Problem: determine the thickness of a film with (100) faces that gives Cu2As (P4/nmm) a work function of 4.812 eV ± 0.004 eV. Method: PBEsol, as run in SIESTA. The crystal structures were relaxed beforehand with r2SCAN. Calculations are available only at the following settings: 3.8, 5.6, 7.5 and 9.4 Å.

Starting at 5.6 Å, the calculation gives 4.825 eV.

The value is above the target. Since a single point gives no direction, a second run follows at 3.8 Å. It gives 4.941 eV.

Since the last step led away from the target, the next run is at 7.5 Å, on the other side. It yields 4.814 eV.

This is within the tolerance, so the search ends.